Target: a formation energy of −0.872 eV/atom for WMo3Se3S5 (Pm), within 0.030 eV/atom. Calculations with rev-vdW-DF2 in VASP search over share of S replaced by Te. The search is limited to runs at 0, 20, 60, 80 and 100 %.

The search starts at 60 % and gets −0.551 eV/atom. This is above the target. To find the direction, a second run follows at 100 %, giving −0.358 eV/atom. That step went the wrong way. Crossing to the other side, at 20 %, gives −0.774 eV/atom. On a straight line through the last two points, the target lies at about 1 %. A run at the nearest setting, 0 %, gives −0.879 eV/atom. The result lies within tolerance, and the search is complete after four runs.